### Finding the biaxial strain in the (001) plane that brings Si7Sn9 (Cm) to a chosen mean nearest-neighbour distance

This search asks which biaxial strain in the (001) plane gives Si7Sn9 (Cm) a mean nearest-neighbour distance of 2.532 Å, to within 0.002 Å. Each step is an LDA calculation in CP2K. We can compute the crystal only at 0, +1.2, +2.4 and +3.6 %.

We start at +2.4 % and obtain 2.555 Å. The value so far is too high. Since stretching a crystal usually moves its atoms apart, the next run moves to +1.2 %, which gives 2.544 Å.

A straight line through the last two runs reaches the target at about -0.1 %. The nearest available setting is 0 %, and it gives 2.533 Å. That is within the tolerance, so the search stops here.